Biaxial strain in the (001) plane as a control on the effective hole mass of ZrHfO4 (Pc)

We ask at which biaxial strain in the (001) plane the effective hole mass of ZrHfO4 (Pc) reaches 1.730 mₑ, within 0.020 mₑ, and answer this with SCAN calculations in VASP. Before these calculations, the crystal structures had been relaxed with r2SCAN. It should be kept in mind that the calculations were restricted to -1.6, -0.8, 0, +0.8 and +1.6 %.

Starting at 0 %, the result is 1.820 mₑ. The value lies above the target. Since one run alone cannot show the direction, we try −0.8 % next and obtain 1.919 mₑ. The last two runs, joined by a straight line, point to roughly +0.73 %. At +0.8 %, the closest setting available, the value is 1.739 mₑ. The value falls within the tolerance, and the search stops here, having used three runs.